The goal is a crystal with an electron affinity of 4.66 eV. A deviation of up to 0.09 eV is accepted. There are 11 single layers to choose from. We calculate them one by one with PBEsol in Quantum ESPRESSO. Earlier calculations provide the band gap for each candidate, as listed in the table.

```
candidate,band gap (eV)
Tl2S,1.278
Y2Te2Se,0.761
TiCdCl6,2.030
NbReS4,1.411
NaAlI4,1.755
CaMg2Cl6,5.494
Cu2MoS4,1.245
W3MoSe8,1.589
NbReWMoS8,1.189
CdGeI6,0.411
Nb2MoS6,0.000
```

For single layers, a larger band gap mostly goes with a smaller electron affinity. The search uses this trend to pick candidates. We start with W3MoSe8. The calculated electron affinity is 3.60 eV. This is too low. So a crystal with a smaller band gap is next: Nb2MoS6, with a band gap of 0.000 eV. It gives 5.88 eV. From the last two results, a linear estimate gives a band gap of about 0.850 eV. Among the remaining crystals, Y2Te2Se is nearest, at 0.761 eV. The calculation gives 4.97 eV. The last two results define a straight line. It meets the target at a band gap of about 1.020 eV. NbReWMoS8, at 1.189 eV, is nearest among those left. It yields 4.43 eV. The search aimed at 4.66 eV. From the results and the guiding rule, the band gap of the wanted crystal should fall between 0.761 eV and 1.189 eV. No untried candidate lies there. The value for NbReWMoS8, 4.43 eV, came closest. The search therefore ended without a result.